The objective was an in-plane stress of 1.3 GPa (tolerance 0.1 GPa) for GaCuSe2 (I-42d), adjusted through the biaxial strain in the (001) plane. Runs were done in VASP with PBEsol. No runs could be made outside the settings -1.6, -0.8, +0.8 and +1.6 %.

A first calculation at -0.8 % returned -0.7 GPa. It was known that more stretching needs more tensile stress. As the current value was too low, the search moved to +1.6 %, which gave 1.3 GPa. This was within the tolerance, and the search ended after two runs.